For TiPtSi (Pnma), the thickness of a film with (010) faces is varied until the surface energy equals 2.232 J/m² within 0.002 J/m². All runs use PBE in VASP. Runs are restricted to the settings 3.8, 5.7, 7.6 and 9.5 Å.

A first run at 3.8 Å gives 2.061 J/m². The result from the first run, made at one end of the settings, is too low. The search is thus confined to one side, and 7.6 Å follows. The value obtained is 2.233 J/m². The target is reached within the tolerance, and the search is stopped.